The band gap of Al3InAs3P (Pm) depends on the strain along [001] under uniaxial stress, and the task is to find the setting at which it equals 1.035 eV within 0.005 eV. All calculations use LDA in VASP. The crystal structures were not relaxed with the method used for the properties but, in a preceding step, with PBEsol. It should be kept in mind that the runs are restricted to the settings -2.4, -1.6, -0.8 and 0 %.

At 0 %, the first run gives a value of 1.004 eV. With the first run at an extreme setting and its value too low, all remaining choices lay on one side. Of these, -1.6 % was taken next. Its result was 1.069 eV. Drawing a straight line through the last two runs places the target near -0.76 %. The closest setting that can be used is -0.8 %, and there the result is 1.038 eV. With this result the target of 1.035 eV is met within the tolerance, and the search ends.